Crystals of space group Pnma with a given Young's modulus

Among 12 crystals of space group Pnma, one with a Young's modulus of 345.29 GPa within 10.00 GPa is sought. MACE-MPA-0 calculations in MACE treat one candidate at a time. Earlier calculations give the volume per atom of each candidate, listed below.

| candidate | volume per atom (Å³) |
|---|---|
| Y2ZrO5 | 14.812 |
| HfVC | 13.769 |
| SrGaIn | 27.099 |
| CoMoSi | 12.335 |
| HfMoC | 14.002 |
| V3C2 | 9.749 |
| CsBaBr3 | 43.791 |
| TiTaSi | 16.124 |
| PtSi | 15.178 |
| CuPSe | 19.690 |
| TlSbS3 | 25.413 |
| PdSi | 14.708 |

In earlier results for crystals of space group Pnma, those whose volume per atom is larger mostly have a lower Young's modulus. The selection follows this rule, restricted to crystals of space group Pnma.

A first calculation for PdSi yields 159.29 GPa. The next candidate, V3C2, has a smaller volume per atom of 9.749 Å³ and gives 341.07 GPa. This matches the target of 345.29 GPa within the tolerance, so the crystal is the one looked for.